**Searching crystals of two elements for a target mean nearest-neighbour distance**

Target: a mean nearest-neighbour distance of 2.42 Å ± 0.03 Å, among 14 crystals of two elements. Each mean nearest-neighbour distance is calculated individually with SevenNet-l3i5+D3(BJ) in SevenNet.

The table below lists the known mean atomic mass for every candidate.

| candidate | mean atomic mass (u) |
|---|---|
| GeP (C2/m) | 51.8 |
| BaS2 (I4/mmm) | 67.2 |
| ScN (P6_3/mmc) | 29.5 |
| InS (R3m) | 73.4 |
| MoSe2 (R3m) | 84.6 |
| TiO2 (P4_2/mnm) | 26.6 |
| La2O3 (Ia-3) | 65.2 |
| GaSe (R3m) | 74.3 |
| AsF5 (I4/m) | 28.3 |
| HgF (I4/mmm) | 109.8 |
| SiC (P6_3mc) | 20.0 |
| In2S3 (R-3c) | 65.2 |
| SnS2 (I-42d) | 60.9 |
| Al2O3 (R-3c) | 20.4 |

The choice of candidate follows a trend seen in earlier results for crystals of two elements: a higher mean atomic mass mostly comes with a larger mean nearest-neighbour distance.

First, In2S3 is calculated, giving a mean nearest-neighbour distance of 2.56 Å.

Above the target, so the search turns to a lower mean atomic mass. GeP, at 51.8 u, yields 2.35 Å.

From a linear estimate, the target lies at a mean atomic mass of about 56.3 u. Among the candidates left, SnS2 is closest with 60.9 u, giving 2.42 Å.

The search therefore ends here, with this crystal as the one sought.